Among 15 crystals of two elements, we search for one with a volume per atom of 20.89 Å³ within 0.90 Å³, calculating each candidate separately with BLYP+D3(BJ) in the unnamed plane-wave code. The candidates, with their known mean atomic mass, are:

\begin{tabular}{lrr}
\hline
candidate & structure & mean atomic mass (u) \\
\hline
TiCo & CsCl type & 53.40 \\
GeAs & I4mm & 73.78 \\
AuW & zinc blende & 190.41 \\
HgS & rock salt & 116.33 \\
ZnO & wurtzite & 40.69 \\
CuI & P4/nmm & 95.22 \\
MgSi & P4/mmm & 26.20 \\
AlRu & CsCl type & 64.03 \\
PbTe & CsCl type & 167.40 \\
LuH2 & fluorite & 59.00 \\
Ti3Si & Fm-3m & 42.92 \\
HfO2 & fluorite & 70.16 \\
BaZn & CsCl type & 101.36 \\
Al2O3 & P-3m1 & 20.39 \\
Ta2C & CdI2 type & 124.64 \\
\hline
\end{tabular}

Earlier results for crystals of two elements show that those with a higher mean atomic mass mostly have a larger volume per atom. This guides the choice of the next candidate. We begin with TiCo and obtain 12.43 Å³. To bring the value up, the next candidate has a higher mean atomic mass: BaZn (101.36 u). It returns 32.26 Å³. Drawing a straight line through the last two points suggests a mean atomic mass of roughly 73.86 u. We take GeAs, with 73.78 u, and obtain 20.55 Å³. That result matches the target of 20.89 Å³, and the search stops after three runs.